Our task is to find, among 13 crystals of four elements, a crystal whose maximum zone-centre phonon frequency without LO shift is 741.12 cm⁻¹, within 20.00 cm⁻¹. Each candidate is calculated in turn with LDA, using the unnamed code. We start from values of mean nearest-neighbour distance that were already calculated for every candidate:

| candidate | structure | mean nearest-neighbour distance (Å) |
|---|---|---|
| Li2TaSbO6 | C2/m | 1.982 |
| Na2TaNbO6 | P4/mmm | 2.117 |
| NaYAsBr | R3m | 2.841 |
| ZrVSiN | R3m | 2.196 |
| Al2CdSnO6 | P-6m2 | 1.975 |
| TiTaNbC3 | P3m1 | 2.176 |
| AlGa3SbN3 | Pmm2 | 2.008 |
| SrCaSn2O6 | P4/mmm | 2.160 |
| SrCaSn2O6 | I-42m | 2.121 |
| Zn8Te2Se3S3 | P3m1 | 2.371 |
| ZrRuSiN | R3m | 2.212 |
| HfSnPb2O6 | C2/m | 2.152 |
| LuTi2BiO6 | P4/mmm | 2.057 |

For crystals of four elements, earlier results suggest that mean nearest-neighbour distance and maximum zone-centre phonon frequency without LO shift mostly move in opposite directions. A candidate with a larger mean nearest-neighbour distance is therefore likely to have a lower maximum zone-centre phonon frequency without LO shift, and we choose accordingly.

The first candidate is NaYAsBr, and its maximum zone-centre phonon frequency without LO shift comes out as 210.63 cm⁻¹. The result is below the target. We therefore try ZrRuSiN, with a smaller mean nearest-neighbour distance of 2.212 Å, and obtain 451.31 cm⁻¹. Since we are below the target, we choose a crystal with a smaller mean nearest-neighbour distance. Al2CdSnO6, at 1.975 Å, gives 755.07 cm⁻¹. That is close enough to the target of 741.12 cm⁻¹, so this crystal is our answer.